### Finding the share of Zn replaced by Mg at which ZnSe (zinc blende) reaches a wanted refractive index

This search targets a refractive index of 2.55 (within 0.02) for ZnSe (zinc blende), varying the share of Zn replaced by Mg. All runs use PBE in VASP. Runs can be performed at 25, 50, 75 and 100 %, but not at any intermediate setting.

We start at 50 %, which gives 2.41.

The value is below the target. A second run at 25 % is needed to find the direction, and gives 2.56.

That result meets the target of 2.55 within the tolerance, and we stop after two runs.